## Progress report: searching crystals that contain magnesium for a chosen basal-plane lattice thermal conductivity at 300 K

Among 15 crystals that contain magnesium, we want one with a basal-plane lattice thermal conductivity at 300 K of 4.66 W/(m K), accepting a deviation of up to 0.70 W/(m K). The candidates are run one by one with PET-OMat-S in UPET 0.3.1. The candidates and their known mean atomic mass are listed in the table.

| candidate | structure | mean atomic mass (u) |
|---|---|---|
| BaMg2AsP | P3m1 | 58.37 |
| MgSnN2 | R-3m | 42.76 |
| MgCdHgTe3 | P3m1 | 120.02 |
| Mg2SeS | P-4m2 | 39.91 |
| MgZn5Se2S4 | P3m1 | 53.12 |
| MgZn3S4 | P3m1 | 43.59 |
| MgPbSe2 | R-3m | 97.36 |
| MgHgSe2 | I-42d | 95.71 |
| CaMg2As2 | P-3m1 | 47.71 |
| MgSnO3 | R-3 | 38.20 |
| MgGeN2 | I-42d | 31.24 |
| Mg3Sb2 | P-3m1 | 63.29 |
| CaMg2P2 | P-3m1 | 30.13 |
| Mg2ZnCdO4 | R-3m | 36.30 |
| Mg2SeS | R-3m | 39.91 |

Within crystals that contain magnesium, earlier results link a higher mean atomic mass to a lower basal-plane lattice thermal conductivity at 300 K in most cases. This relation shapes the choice of candidates. The first candidate is MgSnO3, and its basal-plane lattice thermal conductivity at 300 K comes out as 10.41 W/(m K). That is too high, so the next candidate should have a higher mean atomic mass. We chose CaMg2As2, whose mean atomic mass is 47.71 u, and it gives 5.67 W/(m K). From a linear estimate through the last two points, the target corresponds to a mean atomic mass near 49.74 u. The closest candidate left is MgZn5Se2S4, at 53.12 u, which yields 11.47 W/(m K). This is a step away from the target. MgZn5Se2S4 does not follow the rule of thumb, so the mean atomic mass cannot be the whole story. Since the value is too high, we picked Mg3Sb2, which has a higher mean atomic mass of 63.29 u. The result is 1.09 W/(m K). Drawing a straight line through the last two results, we expect the target at a mean atomic mass of roughly 59.79 u. BaMg2AsP, with 58.37 u, is the nearest remaining candidate and gives 4.51 W/(m K). The result lies close enough to 4.66 W/(m K), which makes this crystal the one we wanted. The search ended after five runs.